This section searches 8 crystals that contain magnesium for a transverse speed of sound of 3.185 km/s within 0.030 km/s, calculating one candidate after another with MEAM in LAMMPS 22 Jul 2025. The table lists the mean nearest-neighbour distance of each candidate as obtained in earlier calculations.

```
candidate         mean nearest-neighbour distance (Å)
YMg (P-6m2)                                      3.27
YMg (CsCl type)                                  3.26
Mg5Al3 (Amm2)                                    2.99
LiMg (CsCl type)                                 2.95
Li5Mg3 (Cmmm)                                    2.93
MgAl (R-3m)                                      3.01
MgAl (WC type)                                   3.02
MgAl7 (P-6m2)                                    2.85
```

Rule from earlier results, limited to crystals that contain magnesium: a larger mean nearest-neighbour distance mostly goes with a lower transverse speed of sound. This rule guides the choice.

Starting with MgAl7, the calculated transverse speed of sound is 3.313 km/s. The value is above the target, which calls for a larger mean nearest-neighbour distance. Li5Mg3, at 2.93 Å, gives 3.161 km/s. With this result the crystal matches the target of 3.185 km/s within the tolerance, and the search stops.